TiMnO3 (R3c): the biaxial strain in the (0001) plane required for a specified maximum atomic spin moment

The question addressed here was at which biaxial strain in the (0001) plane the maximum atomic spin moment of TiMnO3 (R3c) would equal 4.21 μB to within 0.01 μB. It was answered with PBE calculations in VASP 6.6.1. The grid of settings comprised -3, -1.5, 0, +1.5 and +3 % only.

At 0 %, the initial calculation yielded 4.27 μB. A second run was needed to determine the direction, because the value was too high. At −1.5 % it gave 4.21 μB. The value was within the tolerance, and the search was complete after two runs.